### Biaxial strain in the (11-20) plane required for a target density in MgSnN2 (P3m1)

Calculations with PBE in VASP 6.6.1 determine the biaxial strain in the (11-20) plane at which the density of MgSnN2 (P3m1) comes to 4.92 g/cm³, within 0.01 g/cm³. Runs are available only at -1.6, -0.8, 0, +0.8 and +1.6 %.

Starting at -0.8 % gives a value of 4.97 g/cm³. So far the value was too high. The next setting, +0.8 %, lies on the side indicated by the fact that stretching a crystal usually lowers its density. Its result was 4.86 g/cm³. A linear estimate from the last two results puts the target near -0.07 %. The closest setting is 0 %, which gives 4.92 g/cm³. This lies within the tolerance of the target, so the search ends.

Below, each run appears in the order in which it was made.

| strain (%) | density (g/cm³) |
|---|---|
| -0.8 | 4.97 |
| 0.8 | 4.86 |
| 0 | 4.92 |